**Exercise: screening crystals of space group P-4m2 for a chosen maximum zone-centre phonon frequency without LO shift**

The task is to find, among 9 crystals of space group P-4m2, a crystal whose maximum zone-centre phonon frequency without LO shift is 185.45 cm⁻¹ within 5.00 cm⁻¹. I run PET-MAD-S 1.6 in UPET for one candidate after another. Before starting, I list the mean nearest-neighbour distance of the candidates, which earlier calculations have already provided.

| candidate | mean nearest-neighbour distance (Å) |
|---|---|
| MgZnO2 | 1.9701 |
| Zn2SeS | 2.3757 |
| SiSn2Pb | 2.7130 |
| Cd2SeS | 2.5799 |
| GaInAsP | 2.4774 |
| Hf2CuAuSi4 | 2.6093 |
| Ca2Ge3Pb3 | 3.2305 |
| Hg2SeS | 2.6067 |
| Zn2PbP2 | 2.6011 |

Earlier results for crystals of space group P-4m2 show that those with a larger mean nearest-neighbour distance mostly have a lower maximum zone-centre phonon frequency without LO shift. I use this to choose the next candidate.

My first calculation is for Hf2CuAuSi4, which gives 338.72 cm⁻¹.

Too high. The next candidate should have a larger mean nearest-neighbour distance, so I pick Ca2Ge3Pb3 (3.2305 Å), which gives 185.26 cm⁻¹.

This is the crystal I was after, which ends the search.